For CaFeSi2O6 (C2/c), we seek the strain along [001] under uniaxial stress that yields a volume per atom of 10.931 Å³ to within 0.006 Å³, by means of PBEsol calculations in VASP. Runs are available exclusively at -2.25, -1.5, -0.75 and 0 %, and no intermediate settings were examined.

The first calculation, at 0 %, gives 11.050 Å³. The present value is too high. Because stretching a crystal usually gives it more volume, the appropriate next setting is −1.5 %, and this yields 10.966 Å³.

A linear estimate from the two latest runs gives approximately −2.12 %. Running at the nearest available setting, −2.25 %, yields 10.928 Å³. As this matches 10.931 Å³ within the tolerance, the procedure is complete after three runs.

For reference, the complete set of runs is given below in order of execution.

| strain (%) | volume per atom (Å³) |
|---|---|
| 0 | 11.050 |
| −1.5 | 10.966 |
| −2.25 | 10.928 |